Which of 11 crystals of the Cu3Au type has a maximum zone-centre phonon frequency without LO shift of 265.4 cm⁻¹, within 9.0 cm⁻¹? The maximum zone-centre phonon frequency without LO shift is calculated with LDA in CP2K, one candidate at a time.

Earlier calculations give the mean nearest-neighbour distance of each candidate:

| candidate | mean nearest-neighbour distance (Å) |
|---|---|
| MnNi3 | 2.4534 |
| ZrNi3 | 2.5847 |
| Ni3Sb | 2.5854 |
| ScAl3 | 2.8432 |
| Ni3P | 2.4172 |
| HgSb3 | 3.3142 |
| Ag3Hg | 2.8965 |
| Ni3Ge | 2.4649 |
| Ni3Si | 2.4236 |
| LaSn3 | 3.3305 |
| YPb3 | 3.3436 |

For crystals of the Cu3Au type, earlier results show mean nearest-neighbour distance and maximum zone-centre phonon frequency without LO shift mostly moving in opposite directions. A larger mean nearest-neighbour distance therefore points to a lower maximum zone-centre phonon frequency without LO shift.

Candidate one is MnNi3, at 310.0 cm⁻¹. A larger mean nearest-neighbour distance should lower the result, so Ni3Sb (2.5854 Å) follows and gives 261.3 cm⁻¹. This crystal fits the target, and no further candidates are needed.